Among 11 point defects in crystals that contain cobalt, I looked for one with a defect formation energy of 2.807 eV within 0.090 eV, calculating the defect formation energy with PET-OMat-S in UPET for one candidate at a time. From earlier calculations, I compiled the maximum shift of a host atom of all candidates, as listed below.

| candidate | crystal structure | defect | max. shift of a host atom (Å) |
|---|---|---|---|
| ScCo2 | cubic Laves | H interstitial, cell of 25 atoms | 0.09 |
| Co3NiSi8 | Cmmm | Si interstitial, cell of 25 atoms | 1.84 |
| Al6CoIr5 | Cmmm | Al-on-Ir antisite (site 3 of 3), cell of 36 atoms | 0.06 |
| FeCo2Pt | Pmmm | Fe-on-Pt antisite, cell of 32 atoms | 0.05 |
| Y3Hf3CoHg2 | Amm2 | Co-on-Hg antisite, cell of 27 atoms | 0.32 |
| Al2CoNi | Pmma | Co-on-Ni antisite, cell of 32 atoms | 0.02 |
| FeCo2Ni4Pt | P-4m2 | Pt-on-Fe antisite, cell of 32 atoms | 0.06 |
| CoSi2 | fluorite | Co vacancy, cell of 23 atoms | 0.02 |
| Na2MnCoAs2 | P-4m2 | Na interstitial, cell of 25 atoms | 0.35 |
| Al6CoNi3Ru2 | Cmmm | Al-on-Ni antisite (8-fold site), cell of 36 atoms | 0.11 |
| CoNiGe4 | R-3m | Co vacancy, cell of 23 atoms | 0.10 |

Among point defects in crystals that contain cobalt, a larger maximum shift of a host atom has in earlier calculations mostly gone together with a higher defect formation energy, and I relied on this to choose the next candidate. The first candidate was the Co-on-Hg antisite in Y3Hf3CoHg2, for which I obtained a defect formation energy of 0.548 eV. With the result too low, I selected the Si interstitial in Co3NiSi8, which has a larger maximum shift of a host atom of 1.84 Å. It yielded 2.867 eV. This matches the target of 2.807 eV within the tolerance, so the search ended here after two runs.